# Matching a wanted band gap within crystals that contain selenium

The goal is a band gap of 0.82 eV, within 0.10 eV, found among 9 crystals that contain selenium. The band gap of each candidate is calculated in turn with r2SCAN+D4 in the unnamed code. The table below gives the mean atomic mass of each candidate, which is known beforehand.

| candidate | structure | mean atomic mass (u) |
|---|---|---|
| LiGaSeS | I2_12_12_1 | 46.9 |
| H3SeC4 | P2_1/c | 16.3 |
| Sb2TeSeS | R3m | 96.4 |
| Cu3AsSe4 | P-43m | 72.7 |
| Mg6SeS5 | P-62m | 32.1 |
| In6Te2Se3S | Cm | 101.1 |
| GaSe | Pnnm | 74.3 |
| InAgSe2 | I-42d | 95.2 |
| Zn2SeS | I-42d | 60.4 |

Among crystals that contain selenium, a higher mean atomic mass has mostly gone with a smaller band gap in earlier results. That guides the choice here. First up is H3SeC4, with a band gap of 2.51 eV. The result is too high. We move to LiGaSeS, whose mean atomic mass is higher at 46.9 u, and get 3.20 eV. This time the mean atomic mass misled, and the result for LiGaSeS moved away from the target. The search goes on. Since the result is too high, we turn to In6Te2Se3S, which has a higher mean atomic mass (101.1 u). It gives 0.84 eV. This is the one. No further candidates are needed.